Goal: among 9 crystals that contain magnesium, find one with a band gap of 7.232 eV, within 0.200 eV. Band gap is calculated one candidate at a time with r2SCAN+rVV10 in VASP. For each candidate, formation energy is already known from earlier calculations:

```json
[
  {"candidate": "MgBe3C8", "structure": "Immm", "formation energy (eV/atom)": 0.672},
  {"candidate": "MgGeO3", "structure": "P4mm", "formation energy (eV/atom)": -2.126},
  {"candidate": "BaMgIn3", "structure": "I-4m2", "formation energy (eV/atom)": -0.503},
  {"candidate": "LaMgNO", "structure": "P4/mmm", "formation energy (eV/atom)": -2.010},
  {"candidate": "MgSn5S6", "structure": "P4mm", "formation energy (eV/atom)": -0.565},
  {"candidate": "Mg3GeO4", "structure": "Cm", "formation energy (eV/atom)": -2.464},
  {"candidate": "NaMgBO3", "structure": "C2/c", "formation energy (eV/atom)": -2.703},
  {"candidate": "MgSiO3", "structure": "R-3", "formation energy (eV/atom)": -3.072},
  {"candidate": "LiMgBO3", "structure": "C2/c", "formation energy (eV/atom)": -2.697}
]
```

Earlier results on crystals that contain magnesium show a trend: where formation energy is higher, band gap is mostly smaller. Candidates are chosen with this in mind.

1. First candidate: LaMgNO. Band gap: 0.578 eV.
2. Result too low. Next candidate MgSiO3, formation energy −3.072 eV/atom, lower than before. Result 7.127 eV.

Match found after two runs: this is the crystal that was sought.